For CuPt (R-3m), the biaxial strain in the (0001) plane is sought at which the density equals 16.23 g/cm³ to within 0.02 g/cm³. The calculations employ LDA and were run in VASP 6.6.1. It should be noted that results can be obtained only at -1, -0.5, 0, +0.5 and +1 %.

The initial run was made at 0 % and produced 16.33 g/cm³. The value obtained so far is too high. Since stretching a crystal usually lowers its density, the next run was made at +0.5 %, which gives 16.24 g/cm³. The search is therefore complete, having required two runs in total.